The search covers 11 crystals of space group I-4 that contain phosphorus. The goal is a volume per atom of 21.5 Å³, within 0.2 Å³. Each candidate is calculated in turn with GFN1-xTB in tblite.

Known beforehand is the mean atomic mass of every candidate:

| candidate | mean atomic mass (u) |
|---|---|
| AlGaIn2P4 | 56.28 |
| Ga5As4P | 67.93 |
| Al4GaAsP4 | 37.65 |
| In4As2PN | 81.76 |
| In5SbP4 | 81.98 |
| In5As4P | 90.48 |
| Al5AsP4 | 33.37 |
| In5AsP4 | 77.29 |
| In4SbAs2P | 95.23 |
| Ga4InAs4P | 72.44 |
| Al4SbAsP2 | 45.82 |

The candidates are crystals of space group I-4 that contain phosphorus. In earlier results for such crystals, a higher mean atomic mass mostly went with a larger volume per atom. This rule guides the search.

The first calculation, for Ga4InAs4P, gives 23.9 Å³. Since this exceeds the target, the search moves to a lower mean atomic mass. AlGaIn2P4 has 56.28 u and gives 23.8 Å³. The result is above the target, so a crystal with a lower mean atomic mass comes next. This is Al4GaAsP4, with 37.65 u. Its result is 21.6 Å³. Its value meets the target of 21.5 Å³. This is the crystal that was looked for.